Calculations with MACE-MPA-0 in MACE are made for one candidate at a time to find which of 11 crystals that contain yttrium has an elastic constant C44 of 39 GPa to within 4 GPa. The volume per atom of each candidate is known from earlier calculations and is listed below.

```
candidate    structure  volume per atom (Å³)
YSc2AlO6         P-6m2                 12.65
LaYAl2O6         P-3m1                 12.87
SmYAu2Bi4         P4mm                 27.07
YAs          rock salt                 24.94
YInN2           P4/mmm                 14.00
YSc4InN6          P4mm                 12.41
Y2InN3           P-3m1                 14.23
YAl2InO6           R32                 10.38
LuYHg6            R-3m                 23.38
YAl2       cubic Laves                 20.37
LiYCu4           F-43m                 15.60
```

For crystals that contain yttrium, earlier results link a larger volume per atom to a mostly lower elastic constant C44. The next candidate is chosen on that basis. First candidate: YSc4InN6. Calculated elastic constant C44: 140 GPa. Too high. Moving to a larger volume per atom, SmYAu2Bi4 (27.07 Å³) is calculated and yields 17 GPa. A straight line through the two latest points meets the target near a volume per atom of 24.45 Å³, so YAs (24.94 Å³) is chosen. Result: 39 GPa. This is the crystal that was looked for, and the search ends.